Calculations with PET-OMat-S in UPET 0.3.1 are used to find the strain along [001] under uniaxial stress at which La2Co3 (Cmce) has a mean nearest-neighbour distance of 2.606 Å, within 0.001 Å. The set of permitted settings is limited to 0, +0.8, +1.6 and +2.4 %.

A first calculation at 0 % gives 2.617 Å. With the first run at an end of the range and its value too high, only one direction is left to explore. The workflow continues with +0.8 %: 2.612 Å.

A straight line through the last two runs reaches the target at about +1.76 %. The nearest available setting is +1.6 %, which gives 2.609 Å. The last two runs define a straight line that meets the target at about +2.40 %. The nearest possible setting, +2.4 %, yields 2.606 Å. This is within the tolerance of the target, and the search ends after four runs.